We ask which of 13 films with (010) faces that contain tin has an ionisation energy of 5.095 eV, within 0.100 eV. The ionisation energy is calculated with HSE06@PBE in GPAW, one candidate at a time. The structures used here had previously been relaxed with PBEsol. As a starting point, the following table gives the band gap of each candidate, taken from earlier calculations.

\begin{tabular}{lrrr}
\hline
candidate & crystal structure & film & band gap (eV) \\
\hline
Si4GeSn(010) & Imm2 & 4.0 Å, H-capped & 2.287 \\
SnSiO4(010) & Cmmm & 9.7 Å & 3.041 \\
Ge2SnC3(010) & Imm2 & 5.0 Å, H-capped & 3.469 \\
Sn2TeS(010) & Cm & 8.5 Å & 1.092 \\
BaSnS2(010) & P2\_1/c & 6.0 Å & 2.663 \\
GeSnS2(010) & Cm & 7.8 Å & 1.360 \\
Hf3Sn3S4O8(010) & – & 7 Å, S at the surface & 2.238 \\
Ge4SnTe3Se2(010) & Cm & 4.1 Å & 1.031 \\
SnPb2TeSe2(010) & Imm2 & 9.3 Å & 0.734 \\
Ge4SnTe5(010) & Cm & 8.4 Å & 0.833 \\
Hf3Sn3Se4O8(010) & – & 7 Å, Se at the surface & 1.418 \\
Si2Ge3Sn(010) & Imm2 & 18.2 Å, H-capped & 1.044 \\
SrSnS3(010) & Pnma & 5.8 Å & 2.607 \\
\hline
\end{tabular}

The choice of candidates is guided by earlier results for films with (010) faces that contain tin, in which a larger band gap usually came with a higher ionisation energy. For SnPb2TeSe2(010), the first candidate, the calculated ionisation energy is 4.372 eV. This is too low, so a crystal with a larger band gap is chosen next: GeSnS2(010), with a band gap of 1.360 eV. It gives 4.999 eV. The search thus ends with this crystal, which matches the target of 5.095 eV within the tolerance. In total it took two runs.